**A screen of crystals that contain germanium for a given density**

The aim is to find, among 8 crystals that contain germanium, one with a density of 4.5 g/cm³ (tolerance 0.3 g/cm³). Candidates are calculated one by one using RPBE in VASP. The table below gives the known mean atomic mass for every candidate.

| candidate | mean atomic mass (u) |
|---|---|
| Zr3Ge (Fm-3m) | 86.6 |
| LaRhGe3 (I4mm) | 91.9 |
| CaPd2Ge2 (I4/mmm) | 79.6 |
| WGe (rock salt) | 128.2 |
| ScGe (Cmcm) | 58.8 |
| HfGe (CsCl type) | 125.6 |
| Os3Ge (Cu3Au type) | 160.8 |
| GaGe (zinc blende) | 71.2 |

The choice was guided by earlier results for crystals that contain germanium: where the mean atomic mass is higher, the density is mostly higher as well. The first candidate is Zr3Ge, with a density of 6.9 g/cm³. As the result exceeds the target, the next candidate has a lower mean atomic mass. GaGe (71.2 u) yields 4.7 g/cm³. The search ends with this crystal, whose result is within the tolerance.